The question is at which share of Y replaced by Lu the volume per atom of Y3AlN (Pm-3m) reaches 21.0 Å³, within 0.1 Å³. This can be answered with calculations using r2SCAN in VASP 6.6.1. The set of settings is fixed at 0, 33.3, 66.7, 83.3 and 100 %, and runs outside that set are not possible.

Starting at 100 %, the calculation gives 19.7 Å³.

At an end of the range, the first value was too low. There is nothing further out to try, so the search steps inward to 83.3 %, where the value is 20.1 Å³.

Fitting a straight line to the last two runs gives roughly 46 %. Taking the nearest available setting, 33.3 %, the result is 21.0 Å³.

That is within tolerance of the target, so the search stops here.